The aim was to find which of 15 crystals that contain selenium had a band gap of 0.27 eV, within 0.05 eV. The band gap was calculated with WC in SIESTA 5.4.2 for one candidate at a time.

Values of the formation energy for each candidate were available from earlier calculations and are listed in the following table.

| candidate | structure | formation energy (eV/atom) |
|---|---|---|
| GeBi2Te2Se2 | Imm2 | −0.130 |
| Zn7Te5SeS | Cm | −0.387 |
| CuSbSeO | R3m | −0.395 |
| Pb8TeSeS6 | R-3m | −0.595 |
| MgSnTeSe | R3m | −0.717 |
| Cd4TeSe3 | Pmm2 | −0.482 |
| LiSbSe2 | R-3m | −0.700 |
| Zn3Be2Se2S3 | R3m | −0.724 |
| Pb3TeSeS | P3m1 | −0.538 |
| BiSbSe3 | C2 | −0.256 |
| ZnPbSeS | Pmm2 | −0.428 |
| In2AgAsSe2 | I-4m2 | −0.298 |
| Mg3Cd3Se5S | P3m1 | −0.922 |
| GeBi2Te2Se2 | I-4m2 | −0.093 |
| Cd8Se3S5 | P3m1 | −0.618 |

For crystals that contain selenium, previous results indicated that the formation energy and the band gap mostly moved in opposite directions, those with a higher formation energy having a smaller band gap. This informed the selection.

The first calculation, for Zn7Te5SeS, yielded 1.12 eV. The value lay above the target, so the search moved to a higher formation energy. For GeBi2Te2Se2 (I-4m2), with −0.093 eV/atom, the calculation gave 0.00 eV. A linear estimate based on the last two results gave a formation energy of about −0.164 eV/atom. The candidate GeBi2Te2Se2 (Imm2), with −0.130 eV/atom, was closest and resulted in 0.00 eV. To raise the result, a candidate with a lower formation energy was selected, namely BiSbSe3 (−0.256 eV/atom). It gave 0.25 eV. The value agreed with the target of 0.27 eV, so this crystal was taken as the one sought.